Finding the biaxial strain in the (001) plane that gives TaWMo (Fmm2) a target density

Goal: a density of 15.58 g/cm³ for TaWMo (Fmm2), within 0.05 g/cm³, by varying the biaxial strain in the (001) plane. All runs use PBE in VASP. Each run must use one of the following settings: -3, -1.5, 0, +1.5 and +3 %.

At 0 %, the first calculation gives 15.33 g/cm³. So far the value is too low. Given that stretching a crystal usually lowers its density, −3 % is run next and produces 15.83 g/cm³. Drawing a straight line through the last two runs puts the target at about −1.5 %. The run at −1.5 %, nearest to it, gives 15.58 g/cm³. With this result inside the tolerance, the search for 15.58 g/cm³ is complete.